Which of the crystals that contain tin reaches a given volume per atom

This section searches 11 crystals that contain tin for a volume per atom of 11.554 Å³ within 0.500 Å³. Each candidate is calculated in turn with PBE in VASP.

We start from the known mean atomic mass of the candidates, listed below.

```
candidate  structure  mean atomic mass (u)
Co3SnC         Pm-3m                    62
CoNi2Sn        F-43m                    74
GaInSn2O6         R3                    52
Si3SnO8         C2/m                    28
PrInCoSn3       Cmmm                   112
HfSnC2          P3m1                    80
Nb2VSn          Ama2                    89
ZrTiSn2O8        I-4                    42
InAuPtSn        P3m1                   156
TmMn6Sn6      P6/mmm                    93
Sn5As3           R3m                   102
```

Earlier results establish a rule that holds for crystals that contain tin: the mean atomic mass and the volume per atom mostly rise together. This rule steers the search.

For the first candidate, HfSnC2, the calculation yields 16.199 Å³.

We continue with GaInSn2O6, whose mean atomic mass is lower at 52 u, because the last result is too high. This yields 13.128 Å³.

A linear estimate from the last two results places the target near a mean atomic mass of 38 u. The nearest remaining candidate is ZrTiSn2O8 (42 u), which yields 11.423 Å³.

This crystal is the one the search looks for, so it ends here.